Calculations with AM05 in VASP 6.6.1 are used to find at which share of Co replaced by Rh the volume per atom of Al2CoRu (P4/mmm) comes to 12.609 Å³, within 0.040 Å³. Calculations can be done at 0, 33.3, 66.7 and 100 % only.

A first calculation at 100 % yields 13.113 Å³. The first run used a setting at one end of the range. Its result was too high. Only settings on one side remain, so the next run uses 66.7 %. It gives 12.862 Å³. From a straight line through the last two points, the target lies at about 33 %. The run at 33.3 % gives 12.583 Å³. That is close enough to 12.609 Å³. No further runs are needed.